The target is a lattice parameter c of 13.1650 Å for SrGeO3 (R32), within 0.0400 Å. To find the pressure that gives it, runs with PBE in the unnamed plane-wave code were made. Runs are restricted to 0, 5, 10, 15 and 20 GPa, and no intermediate settings can be computed.

The first run, at 5 GPa, gives 13.5521 Å.

It is known that pressure usually shortens the lattice parameters. As the current value is too high, the next setting is 10 GPa, and it gives 13.3613 Å.

According to a straight line through the last two runs, about 15.1 GPa should meet the target. The run at 15 GPa, the closest setting, gives 13.1847 Å.

With this, the search is complete after three runs.